Calculations with rev-vdW-DF2 in CP2K are used to find the biaxial strain in the (0001) plane at which InAlSb2 (R3m) has a density of 4.74 g/cm³. A deviation of up to 0.01 g/cm³ is accepted. A run can be set up at -2, -1, 0, +1 and +2 %, but not at any other setting.

Starting at 0 %, the calculation gives 4.81 g/cm³. So far the result is too high. It is known that stretching a crystal usually lowers its density. This points to +2 % as the next setting, which gives 4.68 g/cm³. By a linear estimate from the last two runs, the target lies at about +1.1 %. The next run uses the nearest setting, +1 %, and gives 4.74 g/cm³. This is within the tolerance, and the search ends after three runs.